Which strain along [010] under uniaxial stress gives RuAs2 (Pnnm) the transverse strain we want?

For RuAs2 (Pnnm), which strain along [010] under uniaxial stress gives a transverse strain of 0.6 %, within 0.1 %? I find out by running SevenNet-l3i5 calculations in SevenNet. I can only run the calculations at -1.5, -0.75, +0.75 and +1.5 %, so the answer must be picked from these settings.

My first run, at +0.75 %, gives −0.3 %. The value so far is too low. Since a crystal that is stretched in one direction usually shrinks across it, I know which side to search on, and I try −1.5 % next. It gives 0.6 %. This meets the target of 0.6 % within the tolerance, and the search stops.